For LiTaAuCl6 (R3), the pressure is varied until the calculated mean nearest-neighbour distance equals 2.4204 Å within 0.0005 Å. All runs use rev-vdW-DF2 in VASP. Calculations are available only at the settings 0, 0.5, 1 and 1.5 GPa.

The search begins at 0 GPa, where the result is 2.4276 Å. The value so far is too high. Since pressure usually brings the atoms closer together, the next run used 1 GPa, which gave 2.4203 Å. This is close enough to the target of 2.4204 Å, and the search stops.